This search asks which of 8 crystals of the WC type reaches a Debye temperature of 653.7 K, with a tolerance of 9.0 K. The calculations use PET-OMAD-S in UPET and treat the candidates one by one.

The following table lists the candidates together with their mean atomic mass, which is already known.

```
candidate,mean atomic mass (u)
InP,73
TiS,40
HfS,105
ZrS,62
CuPt,129
LiIr,100
LiMg,16
YTe,108
```

To choose among the candidates, we rely on earlier results for crystals of the WC type. In those, a higher mean atomic mass has mostly been accompanied by a lower Debye temperature.

Our first choice is CuPt. Its Debye temperature turns out to be 297.8 K. That falls short of the target, so we move to a lower mean atomic mass and calculate TiS (40 u). The result is 658.2 K. This crystal therefore meets the target of 653.7 K within the tolerance, and the search stops after two runs.